Minimum direct gap of BaTiO3 (Amm2) as a function of biaxial strain in the (100) plane

Goal: find the biaxial strain in the (100) plane at which the minimum direct gap of BaTiO3 (Amm2) reaches 2.4 eV, within 0.1 eV. Calculations with PBE in VASP are used to answer this. Available settings for the runs: -2.4, -1.2, 0, +1.2 and +2.4 %, and no others.

At +2.4 %, the first calculation returns 3.2 eV. With the starting run at the edge of the range and its value too high, all remaining candidates lie on one side. Result for +1.2 %: 3.1 eV.

The value moved toward the target without reaching it. A run further along, at 0 %, returns 2.9 eV. The target should fall at about -3.0 %, going by a straight line through the last two runs. -2.4 % is the nearest available choice and gives 2.4 eV. Close enough to 2.4 eV. Done after four runs.